A search among crystals that contain germanium for a chosen estimated Vickers hardness

Here the question is which of 12 crystals that contain germanium reaches an estimated Vickers hardness of 1.75 GPa, give or take 0.10 GPa. The estimated Vickers hardness is computed for one candidate at a time, with SevenNet-0 in SevenNet. For each candidate, the volume per atom is available from earlier calculations:

```json
[
  {"candidate": "GeSn2N4", "structure": "Pm", "volume per atom (Å³)": 15.7},
  {"candidate": "Si2Ge2Sn", "structure": "Cm", "volume per atom (Å³)": 24.3},
  {"candidate": "GeSn", "structure": "wurtzite", "volume per atom (Å³)": 30.0},
  {"candidate": "Si2Ge3Sn", "structure": "I-4m2", "volume per atom (Å³)": 24.1},
  {"candidate": "Si3GeSn6", "structure": "Cm", "volume per atom (Å³)": 29.6},
  {"candidate": "SiGe3", "structure": "P-4m2", "volume per atom (Å³)": 22.7},
  {"candidate": "Si5GeSn2", "structure": "P-42m", "volume per atom (Å³)": 23.8},
  {"candidate": "Si2Ge3SnN8", "structure": "Pm", "volume per atom (Å³)": 12.6},
  {"candidate": "SiGe", "structure": "Imm2", "volume per atom (Å³)": 22.0},
  {"candidate": "Si3Ge8Sn6C3", "structure": "Pm", "volume per atom (Å³)": 22.1},
  {"candidate": "Si4GeSn2", "structure": "R3m", "volume per atom (Å³)": 24.4},
  {"candidate": "Si4Ge3Sn3", "structure": "Imm2", "volume per atom (Å³)": 25.3}
]
```

We can use a trend from earlier results for crystals that contain germanium: those with a larger volume per atom mostly show a lower estimated Vickers hardness.

Starting with Si2Ge3SnN8, we obtain 10.01 GPa.

The result lies above the target, so we pick GeSn, whose volume per atom of 30.0 Å³ is larger. Its result is 1.81 GPa.

So GeSn is the crystal we were looking for, with a result of 1.81 GPa.